# Matching a wanted maximum zone-centre phonon frequency without LO shift among crystals of three elements

Which of 11 crystals of three elements has a maximum zone-centre phonon frequency without LO shift of 237.28 cm⁻¹, within 9.00 cm⁻¹? To answer this, the candidates are calculated one at a time with PW91 in VASP.

The table lists each candidate with its mean atomic mass, which is already known.

| candidate | structure | mean atomic mass (u) |
|---|---|---|
| AlCu2Ru | Heusler | 63.79 |
| ZrPtGe | half-Heusler | 119.64 |
| Ti2CuRu | P4/mmm | 65.09 |
| AlCu2Pt | Heusler | 87.29 |
| ScAl3N4 | Pm-3m | 22.74 |
| Si6SnPb | R3m | 61.80 |
| Nb2CuRu | P4/mmm | 87.61 |
| LiInTe2 | P3m1 | 94.24 |
| HgCdTe2 | P-4m2 | 142.05 |
| Na3AuO | Pm-3m | 56.39 |
| CdHgS2 | P-4m2 | 94.28 |

Earlier results for crystals of three elements show that those with a higher mean atomic mass mostly have a lower maximum zone-centre phonon frequency without LO shift. This guides the choice. The first candidate is AlCu2Ru. Its maximum zone-centre phonon frequency without LO shift comes out as 258.12 cm⁻¹. The result is too high. The next candidate is Ti2CuRu, with a higher mean atomic mass of 65.09 u. It gives 305.67 cm⁻¹. This is further from the target than before, although the rule of thumb said otherwise. The case of Ti2CuRu shows that the mean atomic mass is not all that counts. The search goes on. Because the result is too high, we choose AlCu2Pt next, whose mean atomic mass of 87.29 u is higher. Its value is 238.42 cm⁻¹. The result for AlCu2Pt is 238.42 cm⁻¹. This meets the target.